**Target band gap for CdSn5O6 (single layer): search over biaxial strain in its plane**

The biaxial strain in its plane is sought at which CdSn5O6 (single layer) has a band gap of 1.74 eV, to within 0.01 eV. The band gap is calculated with r2SCAN+rVV10 using VASP. The crystal structures had been relaxed beforehand with r2SCAN. Runs can be performed at -1.6, -0.8, 0, +0.8 and +1.6 %, and at no other setting.

At -0.8 %, the first run yields 1.66 eV. This is below the target, and a single run does not show which way to go, so a second run is made at +0.8 %. It gives 1.80 eV. The linear estimate from the last two runs is about +0.11 %. The run is made at 0 %, the nearest available setting, and gives 1.74 eV. The run at 0 % gives 1.74 eV, which meets the target of 1.74 eV. The search took three runs.